Question: at which strain along [11-20] under uniaxial stress does the Fermi velocity of Ti (hcp) reach 2.655 ×10⁵ m/s, within 0.010 ×10⁵ m/s? Answered by calculations with PBEsol in VASP. Available settings for the runs: 0, +1.5, +3 and +4.5 %. No other values can be run.

Run 1, at +4.5 %, gives 2.636 ×10⁵ m/s.

The starting setting was the end of the available range, and its value was too low. The search can move in one direction only. Next: +1.5 %, giving 2.733 ×10⁵ m/s.

The results at +1.5 % and +4.5 % enclose the target. At +3 %, in between, the value is 2.687 ×10⁵ m/s.

The target 2.655 ×10⁵ m/s falls between the results of the neighbouring settings +3 % and +4.5 %. Neither is within tolerance. Best available: +4.5 %, 2.636 ×10⁵ m/s. By linear interpolation the target would be reached near +3.9 %.